Among 15 crystals that contain cadmium, we seek one whose band gap is 2.886 eV, to within 0.070 eV. Each candidate is calculated in turn with r2SCAN, using the unnamed code. The geometries were not optimized anew: they had been relaxed beforehand with PBE. Each candidate's mean atomic mass is known already, and the table below lists it.

| candidate | structure | mean atomic mass (u) |
|---|---|---|
| MgCd2SnO4 | P3m1 | 54.0 |
| In2Tl2CdAs4Se | R3m | 112.9 |
| Cd7HgSe2S6 | Cm | 83.6 |
| ZnCd4Te5 | Imm2 | 115.3 |
| CdHg5S6 | Pm | 109.0 |
| CdS | wurtzite | 72.2 |
| MgZnCd2O4 | P3m1 | 47.3 |
| ZnCdGe2O4 | Cm | 48.4 |
| Hf4CdPt | C2/m | 170.2 |
| Cd2TeSe | R3m | 107.8 |
| Mg4CdO5 | R-3m | 29.0 |
| Cd2GeSnO6 | R3 | 51.2 |
| MgCd3O4 | Cm | 53.2 |
| Cd3CuO4 | C2/m | 58.1 |
| CsYCd8 | C2/m | 112.1 |

Among crystals that contain cadmium, a higher mean atomic mass has mostly gone together with a smaller band gap in earlier results. We use this tendency to choose among the candidates.

Starting with MgCd3O4, we obtain 0.717 eV.

This is too low, so a crystal with a lower mean atomic mass is taken next: Mg4CdO5, with a mean atomic mass of 29.0 u. It gives 2.898 eV.

This crystal is therefore the one sought, and the search ends here.